# Tuning the mean nearest-neighbour distance of Sn (fcc) by thickness of a film with (111) faces

For Sn (fcc), we search for the thickness of a film with (111) faces that gives a mean nearest-neighbour distance of 3.22 Å within 0.01 Å. The runs use PET-OMat-S in UPET. Calculations are available only at 5.6, 8.4, 11.2 and 13.9 Å.

The first run, at 11.2 Å, gives 3.28 Å. This is too high. One run does not show which way to go. A second run at 13.9 Å gives 3.29 Å. The result moved away from the target. A run on the other side, at 5.6 Å, yields 3.21 Å. This value is close enough to 3.22 Å. The search is complete after three runs.

All runs described above are listed below in order.

| thickness (Å) | mean nearest-neighbour distance (Å) |
|---|---|
| 11.2 | 3.28 |
| 13.9 | 3.29 |
| 5.6 | 3.21 |